You want to know which of 9 crystals that contain ruthenium comes to a density of states near the Fermi level of 1.082 states/eV per atom, give or take 0.020 states/eV per atom. I work through them one at a time with r2SCAN in GPAW 26.7.0. Here is the mean nearest-neighbour distance for each candidate, as known from earlier calculations.

| candidate | structure | mean nearest-neighbour distance (Å) |
|---|---|---|
| TiRu5W4 | P4/mmm | 2.69 |
| RuPbAsP | P3m1 | 2.42 |
| AlRu | CsCl type | 2.59 |
| RuMo | P-3m1 | 2.68 |
| CoRuMo2 | P3m1 | 2.62 |
| RuS2 | rutile | 2.32 |
| RuW | P4/nmm | 2.70 |
| TiTa2Ru3 | P4/mmm | 2.70 |
| TiTaAlRu | P4mm | 2.70 |

Earlier results for crystals that contain ruthenium show that those with a larger mean nearest-neighbour distance mostly have a higher density of states near the Fermi level, and I use that to guide the choice.

CoRuMo2 goes first, at 0.812 states/eV per atom.

Too low, so I move to a larger mean nearest-neighbour distance. RuW has 2.70 Å and comes out at 1.077 states/eV per atom.

It falls within the tolerance, so this crystal is the one, found after two runs.